The task is to find the strain along [100] under uniaxial stress at which B2SbAs (Cm) has a band gap of 0.72 eV, within 0.01 eV. The runs use r2SCAN in VASP. The calculations can be done at 0, +1, +2 and +3 % and at no other setting.

First run: 0 %, giving 0.76 eV. A value that is too high at an end setting leaves one direction open. The search takes that direction. +1 % gives 0.72 eV. The target was 0.72 eV. This result is within the tolerance, so the search ends.